### Finding the biaxial strain in the (001) plane that gives RuSO (Pmn2_1) a chosen minimum direct gap

We want to know at which biaxial strain in the (001) plane the minimum direct gap of RuSO (Pmn2_1) comes to 2.867 eV, allowing a deviation of 0.006 eV. Calculations with HSE06@PBE in GPAW 26.7.0 give the answer. Note the two steps: the structures were relaxed with PBEsol, and the properties were calculated afterwards with a different method. Calculations are available at -1.6, -0.8, 0, +0.8 and +1.6 % and at no other settings.

As a starting point, we take −0.8 %. The result is 2.835 eV. We are below the target, but one run cannot tell us the direction. A second run at +0.8 % gives 2.905 eV. If we draw a straight line through the last two results, it meets the target at roughly −0.07 %. We use the closest setting, 0 %, and obtain 2.869 eV. With this result close enough to 2.867 eV, the search ends after three runs.